The task is to find, among 15 crystals that contain rhodium, a crystal with a density of states near the Fermi level of 0.419 states/eV per atom, give or take 0.030 states/eV per atom. Calculations with PBE, carried out in VASP, are made for one candidate after another. We already have the mean atomic mass for all candidates, and it is listed below.

```
candidate    structure  mean atomic mass (u)
FeRh2Sb         I4/mmm                 95.86
Al5RhWMo        P4/mmm                 64.70
LaRh2Si2        I4/mmm                 80.18
Li2GaRh          F-43m                 46.63
Al2Rh           P4/mmm                 52.29
BaRh2P2         I4/mmm                 81.02
TiRh4W           F-43m                107.22
Al3Rh       Cu3Au type                 45.96
Al3NiPtRh         P4mm                 72.94
Cs2RhI3Cl3         R3m                 95.09
Fe5CoRh4          P4/m                 74.98
RhIrO4            Cmmm                 59.85
LuRh3B           Pm-3m                 98.90
YRh2ReSi2         Cmmm                 89.52
Fe2CoRh           Cmcm                 68.38
```

Since earlier results for crystals that contain rhodium show that a higher mean atomic mass mostly goes with a higher density of states near the Fermi level, the mean atomic mass of each candidate serves as a guide in choosing which one to try.

Taking Fe5CoRh4 first, we obtain 0.962 states/eV per atom.

Because the last value is too high, the next candidate should have a lower mean atomic mass. Al3Rh, at 45.96 u, is chosen and yields 0.326 states/eV per atom.

From the last two points, a straight line reaches the target at a mean atomic mass of about 50.20 u. We therefore calculate Al2Rh, whose mean atomic mass of 52.29 u is closest, and obtain 0.423 states/eV per atom.

The calculation for Al2Rh gives 0.423 states/eV per atom, which meets the target of 0.419 states/eV per atom. In total, three runs were needed.